The question here is which of 12 crystals that contain sodium has a formation energy of -2.5237 eV/atom, within 0.1000 eV/atom. The formation energy is calculated one candidate at a time with PBEsol in VASP. From previous calculations, the volume per atom is known for all of the candidates. These values are collected in the table.

| candidate | volume per atom (Å³) |
|---|---|
| Na2TaNbO6 (P4/mmm) | 12.287 |
| Na6ZnGe2 (C2/m) | 24.663 |
| Na2InH4BrO4 (P4/nmm) | 13.525 |
| Na2Pd3Se4 (Fddd) | 21.957 |
| Na3CaLuSe4 (P-43m) | 29.510 |
| Na2AlInCl6 (P4/mmm) | 27.806 |
| NaInTe2 (I4/mcm) | 30.075 |
| Na2BeSnSe4 (I-42m) | 26.081 |
| RbNaTiO3 (C2/c) | 14.807 |
| NaTaO3 (Cmcm) | 11.839 |
| NaPbAs (P4/nmm) | 29.628 |
| Na4Cr2NiPdF14 (C2/m) | 12.717 |

The choice of candidates was guided by a trend seen in earlier results for crystals that contain sodium: those with a larger volume per atom mostly have a higher formation energy.

1. NaInTe2 is calculated first, with a result of -0.5565 eV/atom.
2. Since the result is above the target, a crystal with a smaller volume per atom is chosen next. This is RbNaTiO3, whose volume per atom is 14.807 Å³, and it gives -2.5158 eV/atom.

This result is close enough to the target of -2.5237 eV/atom, so the search ends with this crystal after two runs.